Biaxial strain in the (001) plane as a means of setting the band gap of BaSr3Si4N8 (Cm)

We determine the biaxial strain in the (001) plane at which the band gap of BaSr3Si4N8 (Cm) reaches 2.73 eV to within 0.01 eV, using PBEsol calculations in Quantum ESPRESSO 7.5. The search is restricted to the discrete settings -1.5, 0, +1.5 and +3 %.

An initial run at 0 % yields 2.68 eV.
This falls short of the target, and a single run does not indicate the direction of change, so a second run is performed at -1.5 %, giving 2.73 eV.
At -1.5 %, the value of 2.73 eV lies within tolerance, concluding the search after two runs.